The aim is a volume per atom of 16.0 Å³ for Cr4AlCuS8 (F-43m), within 0.1 Å³. The pressure required is searched for with PBEsol in SIESTA 5.4.2. No settings other than 0, 4, 8 and 12 GPa were considered in the runs.

The search is started at 0 GPa, which gives 17.0 Å³. So far the value is too high. 8 GPa is tried next, since pressure lowers the volume per atom. It gives 15.9 Å³. The target is thus met within the tolerance after two runs. An interpolation between the runs gives about 7.27 GPa as the setting for exactly 16.0 Å³.